## Selecting from crystals of space group I4_1/a by target linear thermal expansion coefficient at 300 K

Calculations with PBEsol in VASP are run on one candidate at a time to find which of 9 crystals of space group I4_1/a has a linear thermal expansion coefficient at 300 K of 15.9 ×10⁻⁶/K, within 0.2 ×10⁻⁶/K.

The formation energy of each candidate, from earlier calculations, is listed below.

```
candidate  formation energy (eV/atom)
SrWO4                         −2.7076
WPbO4                         −1.9469
MoPbO4                        −1.8866
BaWO4                         −2.7010
CaWO4                         −2.7002
CaMoS4                        −0.8671
ZrSiO4                        −3.2092
RbTcO4                        −1.8111
BaMoO4                        −2.6380
```

Among crystals of space group I4_1/a, a higher formation energy has mostly gone with a larger linear thermal expansion coefficient at 300 K in earlier results. The choice follows this. Starting with SrWO4, the calculated linear thermal expansion coefficient at 300 K is 11.8 ×10⁻⁶/K. That is too low. The next candidate has a higher formation energy: BaMoO4 (−2.6380 eV/atom), which gives 12.4 ×10⁻⁶/K. The last result is too low, so a crystal with a higher formation energy comes next: WPbO4, at −1.9469 eV/atom. It gives 14.3 ×10⁻⁶/K. As the value is below the target, MoPbO4 is chosen next for its higher formation energy of −1.8866 eV/atom. It yields 15.8 ×10⁻⁶/K. This crystal is the one sought, and the search ends.